# Search among crystals that contain boron for a given band gap

Target: a band gap of 3.3 eV, within 0.2 eV, among 12 crystals that contain boron. Calculations run one candidate at a time, with HSEsol in VASP. The crystal structures had been relaxed with PBE before these calculations. Candidates with their known mean atomic mass:

```
candidate,mean atomic mass (u)
AlBP2 (P-4m2),25
Al4BAs5 (R3m),49
Ga4BAs5 (R3m),66
BN (wurtzite),12
ScBN2 (P3m1),21
B2PN (P-4m2),17
GaBP2 (P-4m2),36
Sc2BN3 (P-3m1),24
Al5Ga3B2As10 (R3m),56
B2SbN (Cm),39
ScAlGaBN4 (Aem2),26
LuScB2O6 (R-3),34
```

For crystals that contain boron, earlier calculations found a smaller band gap mostly where the mean atomic mass is higher. The next candidate is picked on that basis.

First candidate: Sc2BN3, with a band gap of 1.1 eV.

Since the value is too low, BN is tried next for its lower mean atomic mass of 12 u. It gives 6.4 eV.

That is too high, so the next candidate should have a higher mean atomic mass: ScBN2, with 21 u, which gives 3.2 eV.

The search ends here, with this crystal as the answer.